Among 14 crystals that contain nitrogen, I look for a band gap of 1.8 eV within 0.2 eV. Each candidate is calculated in turn with PBE0@PBE in GPAW. The structures used here had been relaxed beforehand with r2SCAN, a different method. The following table lists the mean atomic mass of all candidates, which is known beforehand.

```
candidate   structure  mean atomic mass (u)
HfSi5N8          R-3m                    31
YIn5N6          P-3m1                    62
Ge3Sn3N8           Pm                    49
Si3Ge2SnN8         C2                    33
LiSi2N3        Cmc2_1                    18
NaNO3            R-3c                    17
B4PN3              Cm                    15
AlGa2In3N6         Cm                    50
Si3Ge3N8         Imm2                    30
Sn3N4           I-43d                    59
Y2AlBN4            Cm                    34
KNO3              R3m                    20
HfNbNO3          P2_1                    56
AgNO3             R3m                    34
```

I guide the selection by a trend seen in earlier results for crystals that contain nitrogen: a higher mean atomic mass mostly comes with a smaller band gap.

I start with Si3Ge2SnN8, whose band gap comes out as 4.5 eV. The value lies above the target, so I select YIn5N6, with a higher mean atomic mass of 62 u. I find 1.9 eV. I therefore take this crystal as the one I was looking for, since its result meets the target within the tolerance. In total I made two runs.